**Matching a wanted shear modulus among crystals of space group P-43m**

This section looks for one among 12 crystals of space group P-43m with a shear modulus of 27.4 GPa, within 4.0 GPa. Candidates are calculated one at a time with PET-OMat-S in UPET 0.3.1. Earlier calculations give the mean nearest-neighbour distance for every candidate. They are listed below.

```
candidate,mean nearest-neighbour distance (Å)
Sc4Au4Ge3Sn,2.731
Si3P4,2.286
Na3YMgSe4,2.760
PdPtSi,2.477
MgZn3O4,1.994
LuY3Ni4Sb4,2.731
InB3N4,1.718
Cd4TeSe3,2.720
AlGa3Sb4,2.693
Mn4Fe7RhSi4,2.411
Y3ScPt4Bi4,2.871
Mg3ZnO4,1.995
```

Among crystals of space group P-43m, the mean nearest-neighbour distance and the shear modulus mostly move in opposite directions. So a larger mean nearest-neighbour distance points to a lower shear modulus. This guides the next choice.

The first calculation is for InB3N4. Its shear modulus is 119.5 GPa. The result is too high. The next candidate is AlGa3Sb4, with a larger mean nearest-neighbour distance of 2.693 Å. It gives 30.1 GPa. That matches the target. No further crystal needs to be checked.